Runs with PBEsol in VASP 6.6.1 are used to pin down the biaxial strain in the (100) plane at which the in-plane stress of Cr2AlB2 (Cmmm) equals -2.9 GPa, to within 0.5 GPa. For reference, the available settings are -1, -0.5, +0.5 and +1 %, and no others.

Starting at +1 %, the result is 5.1 GPa.

Current result too high. Physically, more stretching needs more tensile stress. That points towards +0.5 %, which returns 2.6 GPa.

The last two runs, joined by a straight line, point to roughly -0.60 %. Running at -0.5 %, the nearest available, gives -2.7 GPa.

That is within the tolerance of the target, so the search stops here after three runs.